Which biaxial strain in the (0001) plane gives Ge (P6_3/mmc) a volume per atom of 24.4 Å³ within 0.1 Å³? Calculations with PBE in CP2K answer this. The accessible settings are limited to -2, -1, 0, +1 and +2 %.

The search begins at 0 %, with a result of 24.0 Å³.

The search moves to +1 %, because the value is too low and stretching a crystal usually gives it more volume. The result there is 24.4 Å³. With the result this close to 24.4 Å³, within the tolerance, no further runs are needed. The search took two runs.